## Finding the pressure that gives Na2S (antifluorite) a set band gap

The task was to find the pressure that brought the band gap of Na2S (antifluorite) to 2.98 eV, within 0.04 eV. Calculations were done with PBE in CP2K. The available runs covered 0, 2, 4 and 8 GPa and no other settings.

A first run at 0 GPa gave 2.28 eV.

Because the first run, at an extreme setting, already gave a value that was too low, the search could only move in one direction. 2 GPa came next and gave 2.50 eV.

A straight line through the last two runs reached the target at about 6.4 GPa. The nearest available setting was 8 GPa, which gave 2.99 eV.

This met the target of 2.98 eV within the tolerance after three runs in total.